The objective is to find, among 15 crystals that contain strontium, a crystal whose bulk modulus is 71 GPa within 5 GPa. Each candidate is calculated separately with MACE-MPA-0 in MACE 0.3.16. The table below lists the formation energy of each candidate, as known from earlier calculations.

```
candidate,structure,formation energy (eV/atom)
BaSrCu6O8,Immm,-1.237
Sr2SnPbO6,Fm-3m,-2.047
Ba2Na3SrP3,Amm2,-0.794
BaSrHfTiO6,I-4,-3.383
Sr3Sb4,Fdd2,-0.810
Sr2TiSnO6,Fm-3m,-2.824
BaSrGe2O6,Fm-3m,-2.262
Sr2TiRuO6,Fm-3m,-2.617
SrMgB8,Pmn2_1,-0.047
SrMgTe2,P4/mmm,-1.187
K3Sr,Cu3Au type,0.104
Sr3Rh2O7,I4/mmm,-1.929
Sr2TiSnO6,P4/mmm,-2.806
SrNb2PbO6,Fm-3m,-2.494
SrNiWAs2,I-4m2,-0.433
```

Within crystals that contain strontium, earlier results show a lower bulk modulus for most of those with a higher formation energy. This serves as a guide in choosing among the candidates.

The initial candidate is K3Sr, which gives 4 GPa.

To raise the result, the next crystal has a lower formation energy: SrMgTe2, at -1.187 eV/atom. Its calculation gives 37 GPa.

The linear estimate based on the last two results corresponds to a formation energy of approximately -2.517 eV/atom. The next candidate is therefore SrNb2PbO6, with -2.494 eV/atom, which gives 171 GPa.

A linear estimate from the last two results places the target near a formation energy of -1.519 eV/atom. The closest remaining candidate is BaSrCu6O8, at -1.237 eV/atom. Its result is 74 GPa.

The search is therefore complete, with this crystal as the result after four runs.